**Determination of the pressure required for a target change in volume per atom in CoGe (P2_13)**

The aim was to identify the pressure at which CoGe (P2_13) has a change in volume per atom of -2.59 %, within 0.20 %. To this end, PET-MAD-S 1.6 calculations were carried out with UPET. The search is limited to the values 2, 4, 6 and 8 GPa, at which calculations can be performed.

A first run at 8 GPa gave -4.60 %.

The first run was performed at an end of the range of settings and fell short of the target. The remaining candidates therefore lay on one side only, and the calculation was repeated with 4 GPa, giving -2.51 %.

The deviation from the target of -2.59 % is smaller than the tolerance, and the search was stopped at this point.